Candidates from a set of 11 crystals of space group P3m1 are calculated one at a time with PBE in GPAW, until one shows a mean nearest-neighbour distance of 2.1024 Å within 0.0300 Å. The table collects the mean atomic mass of the candidates, which we know before starting.

\begin{tabular}{lr}
\hline
candidate & mean atomic mass (u) \\
\hline
LaScO3 & 46.37 \\
CuAuI2 & 128.58 \\
TaWMo & 153.58 \\
Si3Ge2C5 & 28.96 \\
Si3Sn2C5 & 38.17 \\
Si3Pb2C5 & 55.87 \\
Mg2ZnAsP & 43.98 \\
ZnAl2GeC & 40.80 \\
Li6AlPb5 & 92.05 \\
Ti2TaCo8Mo & 70.34 \\
MgZn5TeS5 & 53.26 \\
\hline
\end{tabular}

Earlier results for crystals of space group P3m1 show that those with a higher mean atomic mass mostly have a larger mean nearest-neighbour distance, and this trend guides the choice among the candidates. For ZnAl2GeC, the first candidate, we obtain a mean nearest-neighbour distance of 2.2891 Å. The value exceeds the target, and we choose Si3Ge2C5, whose mean atomic mass is lower at 28.96 u. It gives 1.9222 Å. A linear estimate from the last two points suggests a mean atomic mass near 34.78 u. The closest remaining candidate is Si3Sn2C5, at 38.17 u, giving 1.9625 Å. Search terminated without result. From the results so far and the search rule, the sought crystal should have a mean atomic mass between 38.17 u and 40.80 u. None of the untried candidates falls in this interval. Closest value obtained: 1.9625 Å, for Si3Sn2C5.